Here we search for the pressure at which the band gap of GaAlAs2 (P-4m2) equals 1.016 eV to within 0.009 eV, using LDA in ABINIT. The geometries come from an earlier relaxation with PBEsol. We can only run the calculation at 0, 1, 2 and 3 GPa.

Our first run is at 0 GPa and gives 0.871 eV. A first run at the outermost setting gave a value that was too low. The only way to go from there is toward the other end, so we tried 2 GPa next and got 1.015 eV. That is within the tolerance, so the search stops here.